I search 12 single layers for an ionisation energy of 6.3 eV, allowing 0.1 eV. One candidate at a time, I compute the ionisation energy with HSE06 in Quantum ESPRESSO 7.5. The structures used here had already been relaxed with PBEsol.

The table below shows the band gap for every candidate, taken from earlier calculations.

| candidate | band gap (eV) |
|---|---|
| MgI2 | 4.9 |
| CuBr | 3.2 |
| Cs2S | 1.9 |
| Hf2TiS6 | 1.3 |
| AlN | 4.0 |
| CdBr2 | 4.4 |
| CdI2 | 3.5 |
| TaRhS4 | 0.9 |
| LiBr | 6.5 |
| CdCl2 | 5.3 |
| LiBrO4 | 5.4 |
| ZrHf4TiS12 | 1.5 |

I choose using a trend from earlier results for single layers: where the band gap is larger, the ionisation energy is mostly higher as well.

For Hf2TiS6, my first candidate, I obtain 6.6 eV.

The value is too high, so the next candidate is TaRhS4, with a smaller band gap of 0.9 eV. It yields 6.3 eV.

With this I have found the crystal for the target of 6.3 eV after two runs.